## Finding the strain along [100] under uniaxial stress that gives CoNiSiGe (P2_1) a chosen density

This part searches for a value of the strain along [100] under uniaxial stress that brings the density of CoNiSiGe (P2_1) to 7.54 g/cm³. Results within 0.01 g/cm³ count as a match. The method is PBE, and the program is VASP. The calculations can only be done at -2.4, -1.2, 0, +1.2 and +2.4 %.

The first calculation is at 0 %. The result is 7.57 g/cm³. So far the result is too high. Since stretching a crystal usually lowers its density, the next setting should be +2.4 %. The run with +2.4 % gives 7.51 g/cm³. The last two runs define a straight line. This line reaches the target at roughly +1.2 %. The run at the nearest setting, +1.2 %, gives 7.54 g/cm³. The result matches 7.54 g/cm³ within the tolerance. So the search stops after three runs.